For In2SiGeO7 (Cm), the biaxial strain in the (001) plane is sought at which the band gap equals 2.643 eV, with a tolerance of 0.010 eV. The values are obtained from calculations with PBE+D3(BJ) in VASP 6.6.1. The crystal structures used in these calculations had previously been relaxed with PBEsol. Calculations can be performed only at the following settings: -2, -1, 0, +1 and +2 %.

The starting point is -2 %, which gives 2.666 eV.

Because the initial run employed an extreme setting and its result exceeded the target, the search can continue in one direction only. The setting -1 % is taken next and yields 2.638 eV.

This value lies within the tolerance, and the search concludes.